## Tuning the mean nearest-neighbour distance of Si3GeSeN4O (P1) by biaxial strain in the (100) plane

I need the biaxial strain in the (100) plane at which Si3GeSeN4O (P1) has a mean nearest-neighbour distance of 1.7618 Å, with a tolerance of 0.0006 Å. To find it I ran PBEsol calculations in the unnamed code at several settings. My runs are limited to -1.5, -0.75, 0 and +0.75 %.

Starting point: -0.75 %, with a result of 1.7658 Å. Status: the value is too high. From physics, stretching a crystal usually moves its atoms apart. I therefore ran -1.5 % next, which returned 1.7616 Å. That meets the target within tolerance. I ended the search after two runs.